Calculations with SevenNet-l3i5+D3(BJ), carried out in SevenNet, are used to find the strain along [001] under uniaxial stress at which Si11GeN16 (P1) has a uniaxial stress of 2.9 GPa, to within 0.6 GPa. At settings other than -2, -1, +1 and +2 %, no runs could be done.

Starting at -1 %, one obtains -3.2 GPa. It is known that more stretching needs more tensile stress. With the current value too low, the search therefore moves to +1 %, where the result is 3.2 GPa. Since this value satisfies the tolerance, the search terminates after two runs.